Goal: find among 10 crystals of space group P-43m that contain oxygen one with a density of 5.7 g/cm³ within 0.2 g/cm³. Candidates are calculated one after another using r2SCAN in VASP. Already available for all candidates: the mean atomic mass.

| candidate | mean atomic mass (u) |
|---|---|
| MgZn3O4 | 35.6 |
| Zr3SiO8 | 35.8 |
| Zr3TiO8 | 37.5 |
| Au4SO | 139.3 |
| Mg3ZnO4 | 25.3 |
| CrReO4 | 50.4 |
| ZnCd3O4 | 58.3 |
| Hf3SiO8 | 57.6 |
| Hf3TiO8 | 59.3 |
| Hf3SnO8 | 65.2 |

Earlier results for crystals of space group P-43m that contain oxygen show a trend. Those with a higher mean atomic mass mostly have a higher density. This guides the choice of the next candidate.

ZnCd3O4 is calculated first. It gives 6.4 g/cm³. Too high. So the next pick has a lower mean atomic mass. CrReO4, with 50.4 u, gives 6.0 g/cm³. Linear estimate from the last two results: mean atomic mass of about 44.5 u. Nearest remaining candidate: Zr3TiO8, 37.5 u. Result: 5.7 g/cm³. The target was 5.7 g/cm³. This crystal meets it. No further candidates are needed.